## Finding a target effective hole mass among crystals of three elements

The task: among 11 crystals of three elements, find one with an effective hole mass of 0.554 mₑ, within 0.100 mₑ. Each candidate is calculated in turn with LDA in GPAW. The geometry was not relaxed here. That step used PBEsol beforehand.

Below is the band gap of each candidate, taken from earlier calculations.

<table>
<tr><th>candidate</th><th>band gap (eV)</th></tr>
<tr><td>Ga7As3P4 (R3)</td><td>1.12</td></tr>
<tr><td>Ga3As2P (Pmm2)</td><td>0.73</td></tr>
<tr><td>SiCO4 (P2_1)</td><td>6.25</td></tr>
<tr><td>ZnSnO3 (R-3)</td><td>1.32</td></tr>
<tr><td>Ga5In3N8 (Pm)</td><td>0.86</td></tr>
<tr><td>Be3CdTe4 (Cm)</td><td>1.64</td></tr>
<tr><td>Cs2PtCl6 (Fm-3m)</td><td>1.86</td></tr>
<tr><td>Al3InO6 (Cm)</td><td>1.48</td></tr>
<tr><td>Ga3AlAs4 (P3m1)</td><td>0.55</td></tr>
<tr><td>Sc3InO6 (Cm)</td><td>3.48</td></tr>
<tr><td>Zn4CdSe5 (R3m)</td><td>0.67</td></tr>
</table>

Among crystals of three elements, a larger band gap mostly goes with a larger effective hole mass. Earlier results show this. We use it to pick the next candidate.

1. First up: Ga3AlAs4, with an effective hole mass of 0.108 mₑ.
2. Below target, so the search turns to a larger band gap. Ga7As3P4 has 1.12 eV and gives 0.147 mₑ.
3. That is too low. So a crystal with a larger band gap comes next: Be3CdTe4, whose band gap is 1.64 eV. It gives 0.349 mₑ.
4. By a straight line through the last two points, the target needs a band gap near 2.17 eV. Cs2PtCl6 is closest, at 1.86 eV, and gives 3.226 mₑ.

Summary of the search: four runs in total, and no crystal found. Judging by the results and the guiding rule, the wanted band gap lies between 1.64 eV and 1.86 eV. No untried candidate has a value in this interval. Nearest was Be3CdTe4, with 0.349 mₑ.